This search goes through 9 crystals of space group P4mm, one at a time, until one shows a band gap of 1.79 eV within 0.08 eV. Method: revPBE in FLEUR. Relaxation was done separately, with PBEsol, ahead of these calculations.

Known mean atomic mass of each candidate:

```
candidate   mean atomic mass (u)
PbTiO3                        61
BaTiO3                        47
BaZrCl2O2                     55
Li2Fe2AsP                     39
BaSrTiSnO6                    49
WMoSi3Ge                      73
NbWSi3Ge                      72
Pd6Si5Ge                      71
SrTiSnPbO6                    56
```

The choice follows earlier results for crystals of space group P4mm: those with a higher mean atomic mass mostly have a smaller band gap.

A first calculation for WMoSi3Ge gives 0.00 eV.

To raise the result, the next crystal has a lower mean atomic mass: BaSrTiSnO6, at 49 u. Its calculation gives 1.97 eV.

Since the value is too high, SrTiSnPbO6 is tried next for its higher mean atomic mass of 56 u. It gives 1.83 eV.

Close enough to 1.79 eV, so this crystal is the one looked for.